Among 12 crystals of four elements, we look for one with an elastic constant C33 of 222.02 GPa within 9.00 GPa. The elastic constant C33 is calculated for one candidate at a time with PBE in VASP 6.6.1. For each candidate, the formation energy has been calculated before. These values are summarised in the table that follows.

```
candidate   structure  formation energy (eV/atom)
MgZn2CdS4        P3m1                      -0.891
AlGa2In2P5        R3m                      -0.355
NaLiV2O4        P-3m1                      -2.260
MgZnCd2S4         I-4                      -0.867
BaSrZr2O6      P4/mmm                      -3.285
LiTa2AgO6          R3                      -2.344
MgZnSn2O6          R3                      -1.800
Al3AsPN          P3m1                      -0.493
CoPdSiGe         P4mm                      -0.284
Zn2GeSnO6          R3                      -1.494
In4AsP2N          R3m                      -0.016
MgCd4TeS4       I-4m2                      -0.729
```

For crystals of four elements, earlier results link the formation energy to the elastic constant C33. Those with a higher formation energy mostly have a lower elastic constant C33. The search makes use of this trend.

The search starts with MgZnCd2S4, which gives 73.87 GPa.

This result is too low, so the next candidate should have a lower formation energy. It is LiTa2AgO6, with a formation energy of -2.344 eV/atom, and gives 220.55 GPa.

The crystal therefore meets the target. No further candidates were examined.